Which of 10 films that contain ruthenium has a maximum atomic spin moment of 1.888 μB, within 0.050 μB, is determined with r2SCAN in the unnamed plane-wave code, the maximum atomic spin moment being calculated for one candidate at a time. Structures relaxed previously with PBEsol were used for these calculations. For each candidate, the density of states near the Fermi level from earlier calculations is shown in the table.

<table>
<tr><th>candidate</th><th>crystal structure</th><th>film</th><th>DOS within 0.2 eV of the Fermi level (states/eV per atom)</th></tr>
<tr><td>AlCoRu(001)</td><td>–</td><td>8 Å, Ru at the surface</td><td>0.7</td></tr>
<tr><td>CuRu3(111)</td><td>Cu3Au type</td><td>4.3 Å</td><td>0.8</td></tr>
<tr><td>FeCoRu(010)</td><td>–</td><td>8 Å, Ru at the surface</td><td>0.9</td></tr>
<tr><td>CoNiRu2(110)</td><td>Pmmm</td><td>4.2 Å</td><td>1.2</td></tr>
<tr><td>Ti2Ru2SO7(010)</td><td>–</td><td>13 Å, S at the surface</td><td>0.5</td></tr>
<tr><td>Co2RhRu2(11-20)</td><td>R3m</td><td>6.5 Å</td><td>1.2</td></tr>
<tr><td>CoRuSi2(001)</td><td>P2_1</td><td>13.7 Å</td><td>0.3</td></tr>
<tr><td>Co3PdRu3Si3Ge2(100)</td><td>–</td><td>14 Å, Pd at the surface</td><td>0.4</td></tr>
<tr><td>CaRuO3(100)</td><td>Pnma</td><td>8.3 Å</td><td>0.2</td></tr>
<tr><td>Co3Ru3Si3Ge2Sn(100)</td><td>–</td><td>14 Å, Sn at the surface</td><td>0.4</td></tr>
</table>

Among films that contain ruthenium, a larger maximum atomic spin moment is mostly seen where the density of states near the Fermi level is higher, according to earlier results. This guides the selection.

The search starts with Ti2Ru2SO7(010), giving 1.052 μB.

Too low a value is obtained, so the search moves to a higher density of states near the Fermi level. For FeCoRu(010), with 0.9 states/eV per atom, the result is 2.804 μB.

With a straight line through the last two results, the target is placed at a density of states near the Fermi level of about 0.7 states/eV per atom. Of the candidates left, AlCoRu(001) is nearest, at 0.7 states/eV per atom, and the result is 1.846 μB.

This crystal matches the target of 1.888 μB, and the search is stopped.